**Selecting from crystals of space group R32 by effective hole mass**

We look among 9 crystals of space group R32 for one whose effective hole mass equals 1.949 mₑ to within 0.070 mₑ. Each candidate in turn receives a PBEsol calculation in CP2K 2026.2.

The following table gives, for every candidate, the band gap known from earlier calculations.

<table>
<tr><th>candidate</th><th>band gap (eV)</th></tr>
<tr><td>KLiNb2O6</td><td>1.9</td></tr>
<tr><td>SrSc2HfO6</td><td>2.9</td></tr>
<tr><td>LuAlO3</td><td>4.0</td></tr>
<tr><td>LaSc2BiO6</td><td>1.7</td></tr>
<tr><td>Ce2CdHgO6</td><td>2.1</td></tr>
<tr><td>KLiTa2O6</td><td>2.5</td></tr>
<tr><td>SrSc2ZrO6</td><td>3.2</td></tr>
<tr><td>LaYAl2O6</td><td>4.6</td></tr>
<tr><td>LaAl2BiO6</td><td>2.5</td></tr>
</table>

The choice of the next candidate follows a trend seen in earlier results for crystals of space group R32: a larger band gap mostly comes with a smaller effective hole mass.

The search starts with SrSc2HfO6. Its effective hole mass is 0.808 mₑ. Since the result falls short of the target, the next candidate has a smaller band gap. We take KLiNb2O6 (1.9 eV) and find 1.983 mₑ. This crystal matches the target 1.949 mₑ and ends the search after two runs.